# Density of Al (fcc) as a function of share of Al replaced by In

At which share of Al replaced by In does the density of Al (fcc) come to 5.7 g/cm³, within 0.2 g/cm³? Runs with r2SCAN in GPAW were made to find out. No runs were possible between or beyond the listed settings, which were 0, 25, 50, 75 and 100 %.

A first run at 75 % gave 6.5 g/cm³. The value was too high. With only one run, the direction was unknown, so a second run followed at 25 %, giving 4.4 g/cm³.

From the last two runs, a linear estimate pointed to about 56 %. At 50 %, the nearest setting available, the result was 5.6 g/cm³. The value lay within the tolerance, which ended the search.